To find a change in volume per atom of -0.770 % within 0.030 % among 12 iridium-doped crystals, we calculated the candidates one at a time with PET-OMAD-S in UPET 0.3.1.

From earlier calculations, the candidates have the following values of distance to the site's neighbours:

```json
[
  {"candidate": "NiSi3P4", "crystal structure": "I-42m", "defect": "Ir-doped, cell of 32 atoms", "mean distance to neighbours (Å)": 2.2376},
  {"candidate": "PdTe2", "crystal structure": "Pa-3", "defect": "Ir-doped, cell of 24 atoms", "mean distance to neighbours (Å)": 2.6721},
  {"candidate": "AlRh", "crystal structure": "CsCl type", "defect": "Ir-doped, cell of 32 atoms", "mean distance to neighbours (Å)": 2.5783},
  {"candidate": "Ga4CuRu", "crystal structure": "Pmmm", "defect": "Ir-doped, cell of 24 atoms", "mean distance to neighbours (Å)": 2.5738},
  {"candidate": "AgOsS3", "crystal structure": "R3c", "defect": "Ir-doped, cell of 30 atoms", "mean distance to neighbours (Å)": 2.3906},
  {"candidate": "RuO2", "crystal structure": "P4_2/mnm", "defect": "Ir-doped, cell of 24 atoms", "mean distance to neighbours (Å)": 1.9716},
  {"candidate": "In2Pt", "crystal structure": "antifluorite", "defect": "Ir-doped, cell of 24 atoms", "mean distance to neighbours (Å)": 2.7348},
  {"candidate": "Pt", "crystal structure": "fcc", "defect": "Ir-doped, cell of 27 atoms", "mean distance to neighbours (Å)": 2.7531},
  {"candidate": "Co3RhSi4", "crystal structure": "R3", "defect": "Ir-doped, +1.6% biaxial strain in the (0001) plane, cell of 32 atoms", "mean distance to neighbours (Å)": 2.6150},
  {"candidate": "Ag", "crystal structure": "fcc", "defect": "Ir-doped, cell of 27 atoms", "mean distance to neighbours (Å)": 2.8388},
  {"candidate": "BaSi2", "crystal structure": "Pnma", "defect": "Ir-doped, cell of 24 atoms", "mean distance to neighbours (Å)": 2.4611},
  {"candidate": "ZrPtSi2", "crystal structure": "Pmn2_1", "defect": "Ir-doped, cell of 32 atoms", "mean distance to neighbours (Å)": 2.5321}
]
```

In earlier results for iridium-doped crystals, the ones with a larger distance to the site's neighbours have mostly had a smaller change in volume per atom. We use this to pick the next candidate. First up is Ir-doped Ga4CuRu. Its change in volume per atom comes out at -0.121 %. Since that is too high, we pick Ir-doped Ag, whose distance to the site's neighbours is larger at 2.8388 Å. Its result is -0.754 %. This is the crystal the search was after, found after two runs.